A search over share of In replaced by Al for a chosen density of InO (I4/mmm)

The aim was to find the share of In replaced by Al at which the density of InO (I4/mmm) reached 4.9 g/cm³, within 0.2 g/cm³. This was done with PBEsol calculations in VASP. The calculations were restricted to the settings 0, 25, 50, 75 and 100 %, and no other values were accessible.

At 25 %, the first run gave 5.4 g/cm³. The value was too high. Since one run alone did not show which way to go, a second run followed at 50 %, giving 4.8 g/cm³.

That value was close enough to 4.9 g/cm³, and no further runs were made. In total the search took two runs. An interpolation between the runs placed exactly 4.9 g/cm³ at about 45.8 %.